Among 8 crystals with the spinel structure that contain sulfur, we searched for one with a net spin moment per atom of 0.579 μB to within 0.020 μB. Each candidate was calculated in turn with PBEsol as implemented in Quantum ESPRESSO. The volume per atom of each candidate is known from earlier calculations and is listed below.

| candidate | volume per atom (Å³) |
|---|---|
| Ti2FeS4 | 17.13 |
| Mn2ZnS4 | 15.97 |
| Cr2CdS4 | 18.72 |
| ZnCr2S4 | 17.22 |
| ZnFe2S4 | 15.37 |
| Cr2HgS4 | 18.76 |
| MnCr2S4 | 17.67 |
| V2CuS4 | 16.27 |

Among crystals with the spinel structure that contain sulfur, a larger volume per atom mostly goes with a larger net spin moment per atom, according to earlier results. We use this to guide the search.

The first calculation, for MnCr2S4, gave 1.570 μB. To lower the result, the next candidate needed a smaller volume per atom. ZnFe2S4, with 15.37 Å³, gave 0.286 μB. Drawing a straight line through the last two results gives a volume per atom of about 15.89 Å³ for the target. We chose Mn2ZnS4, at 15.97 Å³, and obtained 0.575 μB. It is therefore the crystal that was looked for. The search required three runs.